## Finding the pressure that gives TiTaRu2 (Heusler) a chosen volume per atom

The question here is at which pressure the volume per atom of TiTaRu2 (Heusler) reaches 14.642 Å³, to within 0.030 Å³. We answer it with PBE calculations in GPAW 26.7.0. We can run calculations at 0, 3, 6 and 12 GPa and at no other settings.

The search begins with a run at 0 GPa, giving 15.321 Å³. The value so far is too high. Since pressure lowers the volume per atom, the next run moves to 3 GPa, which gives 15.130 Å³. The linear estimate based on the last two results is about 10.7 GPa, so the next run is at 12 GPa, the nearest available setting. It gives 14.623 Å³. That is close enough to the target of 14.642 Å³, and the search stops after three runs.